Matching a set effective hole mass: survey of crystals of space group Pa-3

This memo sets out a search among 11 crystals of space group Pa-3 for an effective hole mass of 0.617 mₑ within 0.030 mₑ, calculating one candidate at a time with PBEsol in VASP.

For each candidate, the band gap from previous calculations is tabulated below.

| candidate | band gap (eV) |
|---|---|
| MgSe2 | 1.606 |
| ZnSe2 | 0.678 |
| AlHO2 | 5.434 |
| ZnN2O6 | 3.374 |
| CdTe2 | 0.317 |
| ScHO2 | 4.025 |
| AlAs | 0.338 |
| AlP | 1.050 |
| CdSe2 | 0.561 |
| AlN | 2.200 |
| MgTe2 | 0.990 |

Past results for crystals of space group Pa-3 suggest that a larger band gap mostly means a larger effective hole mass, and this is used to guide the search. CdTe2 was calculated first and gives 0.281 mₑ. Next comes MgTe2, chosen for its larger band gap of 0.990 eV because the last result was too low, and it yields 0.596 mₑ. The result lies within tolerance of the target of 0.617 mₑ, so the search closes with this crystal.